Reaching a set mean nearest-neighbour distance in ZrTaSi2 (R-3m) by adjusting the biaxial strain in the (0001) plane

At which biaxial strain in the (0001) plane does the mean nearest-neighbour distance of ZrTaSi2 (R-3m) come to 2.589 Å, within 0.001 Å? Calculations with PBEsol in the unnamed plane-wave code answer this. No values are stored for settings other than -2, -1, 0, +1 and +2 %.

Starting at 0 % gives a value of 2.585 Å.
So far the result is too low, and stretching a crystal usually moves its atoms apart. This points to +2 % as the next setting. It gives 2.593 Å.
A straight line through the last two runs reaches the target at about +1.0 %. The nearest available setting is +1 %, which gives 2.589 Å.
With the target of 2.589 Å met within the tolerance, the search ends.